The task: find the share of Sc replaced by Al at which ScNi (CsCl type) has a bulk modulus of 112 GPa, give or take 2 GPa. Each trial is a PET-OMAD-S calculation run in UPET 0.3.1. Keep in mind that results can be obtained for 0, 33.3, 66.7 and 100 % only, so those are the settings we can check.

Run one is at 100 % and yields 156 GPa. We began at one end of the range and got a value above the target. The search can only continue in one direction now. Trying 33.3 % gives 124 GPa. Drawing a straight line through the last two points, we expect the target near 8 %. We run the closest setting, 0 %, and get 111 GPa. This meets the target of 112 GPa within the tolerance, which took three runs in all.